Searching crystals of four elements for a chosen minimum direct gap

Here is our question. Which of 15 crystals of four elements has a minimum direct gap of 1.891 eV, within 0.200 eV? We calculate the minimum direct gap for one candidate at a time, using r2SCAN in VASP 6.6.1.

Here is a table of the formation energy for all candidates. The values come from earlier calculations.

```
candidate   structure  formation energy (eV/atom)
KLaHf2O6         Amm2                     −3.6492
KScZr2O6       P4/mmm                     −3.1761
Ga2CdSnAs4      I-42m                     −0.3064
NaZr2BiO6        P4mm                     −2.8117
SrTiAl2O6      P4/mmm                     −2.9388
LaScAlN3         P3m1                     −1.4371
MgCd2Hg3S6       P3m1                     −0.6325
Y2VPO8          I-4m2                     −3.3293
Zn5HgTe3S3       P3m1                     −0.5742
ZnGa2SnN4          Pm                     −0.3488
HfTi2Pb3S9       Cmmm                     −1.0377
Al2SiGeO7          Cm                     −2.8174
GaCuW2O8         C2/c                     −2.0380
SrTiPb2O6        P4mm                     −2.2374
Sc3InB2N6          C2                     −0.9041
```

For crystals of four elements, a higher formation energy mostly goes with a smaller minimum direct gap. Earlier results show this. It helps us pick the next candidate.

Our first choice is Al2SiGeO7. For it we obtain 4.516 eV. The value lies above the target. The next candidate should have a higher formation energy. MgCd2Hg3S6 has −0.6325 eV/atom, and it gives 0.586 eV. A straight line through the last two results puts the target at a formation energy of about −1.3580 eV/atom. Of the remaining candidates, LaScAlN3 comes nearest (−1.4371 eV/atom), and it gives 0.926 eV. This falls short of the target. Next we look for a lower formation energy. We take GaCuW2O8, whose formation energy is −2.0380 eV/atom. It yields 1.000 eV. The value lies below the target. The next candidate should have a lower formation energy. NaZr2BiO6 has −2.8117 eV/atom, and it gives 3.313 eV. By a straight line through the last two points, the target lies near −2.3360 eV/atom in formation energy. SrTiPb2O6 (−2.2374 eV/atom) is nearest and gives 1.797 eV. This crystal is the one we wanted. The search ends after six runs.